## Locating the biaxial strain in the (001) plane at which YSc2In2N5 (Imm2) reaches a set strain normal to the plane

The question for YSc2In2N5 (Imm2) is which biaxial strain in the (001) plane gives a strain normal to the plane of -0.612 % within 0.100 %. Runs with LDA in the unnamed code settle it. Calculations can be done at -2, -1, +1 and +2 % only, which sets the resolution of the answer.

At -2 %, the first result is 1.299 %. Setting -1 % is tried next and gives 0.628 %. The choice follows from the last result being too high, since a crystal that is stretched in a plane usually gets thinner across it. Drawing a straight line through the last two points gives about +0.8 %. The nearest setting we can use, +1 %, yields -0.571 %. With this, the target is met and the search is complete.